Using SevenNet with SevenNet-0, runs at several values of the biaxial strain in the (001) plane are made until the density of Si2GeO6 (C2) is within 0.010 g/cm³ of 2.947 g/cm³. Runs are available only at the following settings: 0, +1.2, +2.4 and +3.6 %.

Starting at 0 %, the calculation gives 3.027 g/cm³. At this point the value is too high. We know that stretching a crystal usually lowers its density. Following that, the next choice is +2.4 %, and the result is 2.913 g/cm³. A linear estimate based on the last two runs suggests +1.7 %. Since +1.2 % is the nearest setting available, that is where the next run goes. It gives 2.969 g/cm³. Here the search runs out of settings. The result for +1.2 % and the result for +2.4 % sit on either side of 2.947 g/cm³, but neither is within the tolerance. Of the two, +1.2 % comes closest with 2.969 g/cm³. Joining the two results with a straight line reaches 2.947 g/cm³ near +1.7 %.